Finding the strain along [010] under uniaxial stress that gives Pb2SeS (Pmm2) a chosen volume per atom

We want the strain along [010] under uniaxial stress at which Pb2SeS (Pmm2) has a volume per atom of 29.3 Å³, within 0.1 Å³. To find it, runs are made with PW91 in Quantum ESPRESSO. A run may be requested at -3, -1.5, 0, +1.5 and +3 %, but not at any other setting.

A first calculation at 0 % yields 28.6 Å³. As things stand the result is too low. We know that stretching a crystal usually gives it more volume, and this points towards +1.5 %. That setting gives 28.9 Å³. A linear estimate from the last two runs puts the target at roughly +3.5 %. We therefore run at +3 %, the closest available setting, and obtain 29.3 Å³. The result falls within the tolerance, so no further runs are needed. In all, three runs were made.